This search asks which isotropic strain gives ZrS2 (CdI2 type) a band gap of 1.45 eV, to within 0.09 eV. Each step is an r2SCAN+rVV10 calculation in the unnamed code. Each candidate setting must come from this list: -1.92, -0.76, -0.27, 0, +5.5 and +5.97 %.

A first calculation at 0 % yields 1.17 eV. That is too low, and one run does not show which way to go, so we try +5.97 %. It gives 1.66 eV. A linear estimate from the last two results points to about +3.41 %. We run the closest setting, +5.5 %, and get 1.63 eV. The target of 1.45 eV lies between the results for 0 % and +5.5 %, two neighbouring settings, yet neither result falls within the tolerance. The closer one is +5.5 %, with 1.63 eV. A straight line between the two results reaches the target at about +3.35 %.